Which of 8 yttrium-doped crystals that contain oxygen has a change in volume per atom of 1.945 %, within 0.200 %? We calculate the change in volume per atom one candidate at a time with PET-OMat-S+D3(BJ) in UPET. Earlier work has given us the distance to the site's neighbours for all candidates, shown in the following table.

| candidate | crystal structure | defect | mean distance to neighbours (Å) |
|---|---|---|---|
| LaCO | C2/m | Y-doped, cell of 24 atoms | 2.3068 |
| LaCuO2 | R-3m | Y-doped, cell of 32 atoms | 2.3125 |
| LaNbO4 | I4_1/a | Y-doped, cell of 24 atoms | 2.3919 |
| La2O3 | P-3m1 | Y-doped, cell of 30 atoms | 2.4210 |
| ZrHf3O8 | P-42m | Y-doped, cell of 48 atoms | 2.2230 |
| Sr2ZrHfO6 | I4/m | Y-doped, cell of 30 atoms | 2.5940 |
| ZrO2 | P4_2/nmc | Y-doped, cell of 24 atoms | 2.2796 |
| Zr3HfO8 | Pmm2 | Y-doped, cell of 24 atoms | 2.2523 |

In earlier results for yttrium-doped crystals that contain oxygen, distance to the site's neighbours and change in volume per atom mostly move in opposite directions: a larger distance to the site's neighbours tends to mean a smaller change in volume per atom.

1. Our first calculation is for Y-doped Sr2ZrHfO6, and it gives a change in volume per atom of -1.377 %.
2. The value falls short, so we look for a smaller distance to the site's neighbours. Y-doped La2O3 has 2.4210 Å and gives -1.428 %.
3. With Y-doped La2O3, the result went the wrong way, so the distance to the site's neighbours clearly is not the whole story. We keep searching. Since the result is below the target, we pick a crystal with a smaller distance to the site's neighbours, namely Y-doped Zr3HfO8 (2.2523 Å). It gives 2.072 %.

This is close enough, so the search ends with this crystal after three runs.